We look for the strain along [110] under uniaxial stress at which Ba3Ti2TaO9 (P4/mmm) has a mean nearest-neighbour distance of 2.178 Å (to within 0.001 Å), using PBE in VASP 6.6.1. Runs can be performed at -3, -1.5, 0, +1.5 and +3 %, but not at any intermediate setting.

At 0 %, the first result is 2.172 Å. So far the value is too low. We know that stretching a crystal usually moves its atoms apart, so the search continues with +1.5 % and obtains 2.175 Å.

By a linear estimate the target lies near +3.0 %. The nearest setting we can use is +3 %, which gives 2.178 Å. This matches the target of 2.178 Å within the tolerance, so the search ends.

The table below lists all runs described above, in the order in which they were made.

| strain (%) | mean nearest-neighbour distance (Å) |
|---|---|
| 0 | 2.172 |
| 1.5 | 2.175 |
| 3 | 2.178 |